The task here is to find the biaxial strain in the (100) plane at which the mean nearest-neighbour distance of BiI (C2/m) comes to 3.1064 Å, within 0.0008 Å. We answer it by calculation with PBE+D3(BJ) in Quantum ESPRESSO 7.5. For this question the available settings are 0, +1.2, +2.4 and +3.6 %, and the answer must be drawn from among them.

Starting at 0 %, we find 3.0906 Å. The value so far is too low. Since stretching a crystal usually moves its atoms apart, the next setting lies on the side that corrects this, and it is +2.4 %. It gives 3.1011 Å. The last two runs, joined by a straight line, point to roughly +3.6 %. At +3.6 %, the nearest available setting, the result is 3.1064 Å. This is close enough to the target, and no further run is needed.